You vary the biaxial strain in the (0001) plane for AlGa3O6 (R3) until its effective hole mass comes to 1.606 mₑ within 0.004 mₑ. The calculations run in SIESTA 5.4.2 with LDA. A separate r2SCAN relaxation fixed the crystal structures before this step. Only the settings 0, +1, +2 and +3 % are available for runs.

At +1 %, the first calculation yields 1.528 mₑ. The result falls short of the target. A second run at 0 % shows the direction and gives 1.452 mₑ. A straight line through the last two runs reaches the target at about +2.0 %. The nearest available setting is +2 %, which gives 1.594 mₑ. That step helps but falls short, so you go on to +3 %, which yields 1.603 mₑ. This lies within the tolerance, so the search stops.